# Pressure needed for a chosen maximum zone-centre phonon frequency without LO shift in RbKAu2 (Heusler)

At what pressure does the maximum zone-centre phonon frequency without LO shift of RbKAu2 (Heusler) reach 125.65 cm⁻¹, within 2.00 cm⁻¹? Calculations with PBEsol in VASP 6.6.1 were used to find out. Calculations are available only at the following settings: 0, 1, 2, 3 and 4 GPa.

The first run, at 3 GPa, gives 132.97 cm⁻¹. Too high so far, and one point is not enough to choose a direction. The second run, at 4 GPa, gives 139.48 cm⁻¹. From the last two runs, a linear estimate places the target at about 1.9 GPa. At 2 GPa, the closest available setting, the result is 125.42 cm⁻¹. The search is finished: the result lies within the tolerance, reached in three runs.